Goal: the pressure at which the mean nearest-neighbour distance of TiSi3C4 (P3m1) reaches 1.9216 Å, within 0.0006 Å. Calculations with MACE-MPA-0 in MACE answer this. Only the settings 0, 1.5, 3 and 4.5 GPa are available for runs.

Run 1 at 1.5 GPa gives 1.9169 Å. The value so far is too low. Since pressure usually brings the atoms closer together, the next run used 0 GPa, which gave 1.9213 Å. The target, 1.9216 Å, is met within tolerance. Search complete.